**The estimated Vickers hardness of crystals with the wurtzite structure and the search for a match**

The task is to find which of 12 crystals with the wurtzite structure has an estimated Vickers hardness of 5.20 GPa, give or take 1.00 GPa. Each candidate is calculated in turn with PET-OMAD-S, using UPET. The table below gives the formation energy for each candidate, taken from earlier calculations.

| candidate | formation energy (eV/atom) |
|---|---|
| InSb | -0.07 |
| SnC | 0.75 |
| AlN | -1.49 |
| GeSn | 0.04 |
| SiGe | 0.01 |
| SiC | -0.27 |
| GaN | -0.61 |
| BN | -1.37 |
| InP | -0.20 |
| AlAs | -0.43 |
| GaP | -0.40 |
| AlSb | -0.11 |

Among crystals with the wurtzite structure, a higher formation energy has mostly gone together with a lower estimated Vickers hardness in earlier results, and the search makes use of this.

Starting with AlN, we find an estimated Vickers hardness of 17.68 GPa. This is too high, so the next candidate should have a higher formation energy: GaN, with -0.61 eV/atom. It gives 15.45 GPa. The last result lies above the target, which calls for a higher formation energy. The candidate InP, at -0.20 eV/atom, yields 4.52 GPa. The target of 5.20 GPa has now been reached closely enough, and this crystal ends the search after three runs.